**The biaxial strain in the (001) plane at which AlNi (CsCl type) reaches a target volume per atom**

At which biaxial strain in the (001) plane does the volume per atom of AlNi (CsCl type) come to 11.29 Å³, within 0.01 Å³? Calculations with EAM in LAMMPS 22 Jul 2025 are used to answer this. Calculations are available only at the following settings: -1.5, -0.75, 0, +0.75 and +1.5 %.

The search begins at 0 %, which gives 11.36 Å³.

Because stretching a crystal usually gives it more volume, a value that is too high points the search towards -0.75 %, where the result is 11.32 Å³.

A linear estimate from the last two runs puts the target at about -1.31 %. The closest setting available is -1.5 %, and it gives 11.29 Å³.

As this falls within the tolerance, the search is complete.

Below, the runs set out above are listed in full, in the order in which they were made.

| strain (%) | volume per atom (Å³) |
|---|---|
| 0 | 11.36 |
| -0.75 | 11.32 |
| -1.5 | 11.29 |